Screening crystals of space group P-3m1 for a wanted longitudinal speed of sound

The question is which of 9 crystals of space group P-3m1 has a longitudinal speed of sound of 8.2 km/s, within 0.2 km/s. The longitudinal speed of sound is calculated for one candidate at a time with PBE in VASP.

Here is the mean atomic mass of every candidate, which is already available.

| candidate | mean atomic mass (u) |
|---|---|
| Fe2Ni9Pt | 70 |
| MgCd2Se2S | 73 |
| BaSr2Ti3O9 | 40 |
| K2BaS2 | 56 |
| AlGa2N3 | 35 |
| NaLiV2O4 | 24 |
| BaSr2TiSn2O9 | 49 |
| Al3Rh2Ru | 65 |
| CdPb2Se3 | 127 |

For crystals of space group P-3m1, earlier results show that those with a higher mean atomic mass mostly have a lower longitudinal speed of sound. That helps decide which candidate to try next. Starting with BaSr2TiSn2O9, the calculated longitudinal speed of sound is 6.7 km/s. Since the result is too low, I moved to a crystal with a lower mean atomic mass, namely NaLiV2O4 (24 u), which gives 8.3 km/s. This crystal matches the target within tolerance, which ends the search.